Which of 12 crystals with the zinc-blende structure has a lattice parameter a of 4.58 Å within 0.09 Å? Candidates are calculated one after the other with r2SCAN in VASP.

Known values of the mean atomic mass for all candidates are given in the following table.

| candidate | mean atomic mass (u) |
|---|---|
| BSb | 66.28 |
| NbSi | 60.50 |
| InBi | 161.90 |
| MgSe | 51.64 |
| PbSe | 143.09 |
| BaS | 84.70 |
| BP | 20.89 |
| ZnN | 39.69 |
| BN | 12.41 |
| BAs | 42.87 |
| GeSn | 95.67 |
| SnAs | 96.82 |

In earlier results for crystals with the zinc-blende structure, mean atomic mass and lattice parameter a mostly increase together. Candidates are chosen accordingly.

The first candidate is BN. Its lattice parameter a comes out as 3.61 Å. The result falls short of the target. The next candidate has a higher mean atomic mass: MgSe (51.64 u), which gives 5.94 Å. A linear estimate from the last two results gives a mean atomic mass of roughly 28.74 u. The closest remaining candidate is BP (20.89 u), with a result of 4.53 Å. With 4.53 Å, BP meets the target. No further candidates are calculated.